This section determines the pressure at which the volume per atom of HfNbGe2O8 (P-4m2) reaches 10.627 Å³, within 0.010 Å³. The answer is obtained from MACE-MPA-0 calculations in MACE. The available runs are restricted to the settings 0, 1.5, 3 and 4.5 GPa.

The search starts at 0 GPa, where the result is 10.727 Å³.

As the current value is too high and pressure lowers the volume per atom, the search moves to 3 GPa. The result there is 10.525 Å³.

A straight line through the last two runs reaches the target at about 1.5 GPa. The nearest available setting is 1.5 GPa, which gives 10.622 Å³.

The value is within the tolerance of the target, so the search stops here, after three runs in total.